### Matching a wanted ionisation energy among films with (11-20) faces that contain selenium

Among 8 films with (11-20) faces that contain selenium, I looked for an ionisation energy of 5.588 eV to within 0.060 eV, calculating one candidate at a time with PW91 in SIESTA. I used crystal structures that had already been relaxed with PBEsol.

For each candidate, the band gap is known from earlier calculations. Here are the values.

| candidate | crystal structure | film | band gap (eV) |
|---|---|---|---|
| HgCdSe2(11-20) | P3m1 | 6.5 Å | 1.66 |
| Pb5Te2Se2S(11-20) | R3m | 6.6 Å | 0.56 |
| AlInSe3(11-20) | R3c | 6.6 Å | 0.74 |
| MgSe(11-20) | wurtzite | 4.2 Å | 3.35 |
| Pb5TeSeS3(11-20) | R3m | 8.6 Å | 1.18 |
| PtTeSe(11-20) | P3m1 | 3.9 Å | 0.18 |
| Cd5SeS4(11-20) | R3m | 6.2 Å | 1.94 |
| Mg2Zn3Se2S3(11-20) | R3m | 5.9 Å | 2.98 |

In earlier results for films with (11-20) faces that contain selenium, a larger band gap is mostly paired with a higher ionisation energy. I used that pattern to decide which candidate to try.

The search opens with Mg2Zn3Se2S3(11-20), whose ionisation energy turns out to be 5.961 eV.

The value is too high, so the next candidate has a smaller band gap: Cd5SeS4(11-20), at 1.94 eV, giving 5.720 eV.

Fitting a straight line to the last two results suggests a band gap of about 1.37 eV. The nearest remaining candidate, Pb5TeSeS3(11-20) with 1.18 eV, gives 4.554 eV.

A linear estimate points to a band gap of roughly 1.85 eV. Among the remaining crystals, HgCdSe2(11-20) is closest at 1.66 eV, and its result is 5.592 eV.

This is the crystal I was looking for, and the search ends after four runs.